# Matching a wanted maximum zone-centre phonon frequency without LO shift within crystals of space group I-4

We search 9 crystals of space group I-4 for a maximum zone-centre phonon frequency without LO shift of 356 cm⁻¹, within 20 cm⁻¹, calculating one candidate after another with PBEsol in the unnamed code.

We already have the volume per atom for all candidates from earlier calculations. Here they are.

```
candidate,volume per atom (Å³)
BeAg2GeS4,19.2
LiIn2AgS4,23.1
ScPO4,21.7
K2GaInS4,26.5
GaAuSiSe4,24.2
ZrZnCu2Se4,22.5
MgBePb2As4,25.8
In2CuAgTe4,31.2
Cd2SiGeN4,12.3
```

In earlier results for crystals of space group I-4, the maximum zone-centre phonon frequency without LO shift was mostly lower where the volume per atom was larger. This tells us which candidate to try next.

First up is BeAg2GeS4, which gives 526 cm⁻¹. Since that is too high, we choose ScPO4, with a larger volume per atom of 21.7 Å³, and obtain 1078 cm⁻¹. Against the rule of thumb, ScPO4 landed further from the target. The volume per atom clearly is not the whole story, so we keep going. Since that is too high, we choose In2CuAgTe4, with a larger volume per atom of 31.2 Å³, and obtain 172 cm⁻¹. Below the target, so a smaller volume per atom is next: K2GaInS4 with 26.5 Å³. Result: 357 cm⁻¹. That matches the target 356 cm⁻¹ within the tolerance, so this is the crystal we wanted.